## Young's modulus of Al3Ga2InAs6 (Cm) as a function of share of As replaced by P

The aim is the share of As replaced by P at which Al3Ga2InAs6 (Cm) has a Young's modulus of 105.08 GPa, within 0.80 GPa. Runs with PBEsol in the unnamed plane-wave code are used to find it. Runs are available only at 16.7, 66.7, 83.3 and 100 %.

The first run, at 100 %, gives 111.39 GPa. With the extreme setting, the first result was too high. The search therefore continued on the one remaining side with 66.7 %, which gave 105.44 GPa. The value is close enough to the target, so no further run is needed. The search took two runs.